# A target effective electron mass among crystals that contain rubidium

Question: which of 12 crystals that contain rubidium has an effective electron mass of 0.173 mₑ, within 0.030 mₑ? The effective electron mass is calculated with PBEsol in VASP 6.6.1, one candidate at a time. From earlier calculations, the candidates have the following minimum direct gaps:

| candidate | structure | minimum direct gap (eV) |
|---|---|---|
| CsRbSnCl6 | F-43m | 2.535 |
| RbK2BiCl6 | Fm-3m | 3.890 |
| RbKCd2F6 | Fm-3m | 2.978 |
| CsRbIn2BrCl5 | Imm2 | 1.695 |
| CsRbGe2Cl6 | P4/mmm | 0.577 |
| RbAgS | P4/nmm | 0.619 |
| RbAg2PS4 | I-42m | 1.721 |
| Rb2Ca2SbAs | P4mm | 1.478 |
| RbBaI3 | Pnma | 3.546 |
| Rb2GeSe3 | C2/m | 1.530 |
| Rb3Ag3As2 | R-3m | 1.295 |
| Rb2MoO4 | spinel | 4.602 |

The choice is guided by earlier results for crystals that contain rubidium: a larger minimum direct gap has mostly come with a larger effective electron mass. First candidate: RbK2BiCl6, with an effective electron mass of 0.667 mₑ. To come down, the next choice is RbKCd2F6, whose minimum direct gap of 2.978 eV is smaller. It gives 0.432 mₑ. From the last two results, a straight line points to a minimum direct gap near 1.973 eV. RbAg2PS4 is nearest among those left, with 1.721 eV, and gives 0.227 mₑ. Linear estimate: a minimum direct gap of about 1.390 eV. Nearest remaining candidate Rb2Ca2SbAs (1.478 eV), result 0.222 mₑ. The result is too high. Next comes Rb3Ag3As2, whose minimum direct gap is smaller (1.295 eV). It gives 0.305 mₑ. The result for Rb3Ag3As2 moved away from the target, against the rule of thumb, so minimum direct gap is not all that counts. The search goes on. To come down, the next choice is RbAgS, whose minimum direct gap of 0.619 eV is smaller. It gives 0.176 mₑ. This crystal fits the target, so the search stops here.